At which biaxial strain in the (0001) plane does the maximum zone-centre phonon frequency without LO shift of Bi2Se3 (R-3m) hit 174 cm⁻¹, within 1 cm⁻¹? We find out by running LDA calculations in CP2K. The choice is restricted to the settings we can actually run, which are 0, +1, +2 and +3 %.

At +3 %, the first result is 170 cm⁻¹.

The starting run used an end-of-range setting, and the result undershot. Only one side is left to try, so +2 % comes next, with a result of 174 cm⁻¹.

That is inside the tolerance, so the search stops here after two runs.